We seek a crystal among 11 crystals that contain sulfur with a minimum direct gap of 2.3 eV, within 0.1 eV. The minimum direct gap is computed for one candidate at a time. The calculations use TPSS in VASP. Earlier calculations give the mean nearest-neighbour distance of each candidate. The table lists these values.

```
candidate    structure  mean nearest-neighbour distance (Å)
MgCd2Se2S         P3m1                               2.7544
Tl3AsS3            R3m                               2.6152
PbS          rock salt                               2.9882
HgPb4S5          I-4m2                               2.8022
Al2TeS2         I4_1md                               2.3464
SrSO3           P2_1/m                               1.7627
Ga2TeS2         I4_1md                               2.3647
Zn2SeS            P3m1                               2.3804
Sr2Au2SeSF2       P4mm                               2.6243
In2TeS2         I4_1md                               2.5539
PtS           P4_2/mmc                               2.3323
```

We limit the rule to crystals that contain sulfur. For these, earlier results show that a larger mean nearest-neighbour distance mostly means a smaller minimum direct gap. The next candidate is chosen accordingly.

1. The first candidate is Sr2Au2SeSF2. Its minimum direct gap comes out as 0.4 eV.
2. This is too low. So a crystal with a smaller mean nearest-neighbour distance comes next. That is Al2TeS2, with a mean nearest-neighbour distance of 2.3464 Å. It gives 3.0 eV.
3. The last two results define a straight line. It reaches the target at a mean nearest-neighbour distance of roughly 2.4212 Å. The nearest candidate left is Zn2SeS, at 2.3804 Å, which gives 1.7 eV.
4. The result lies below the target. So we move to a smaller mean nearest-neighbour distance. Ga2TeS2, with 2.3647 Å, gives 2.3 eV.

This matches the target of 2.3 eV. The crystal sought is found after four runs.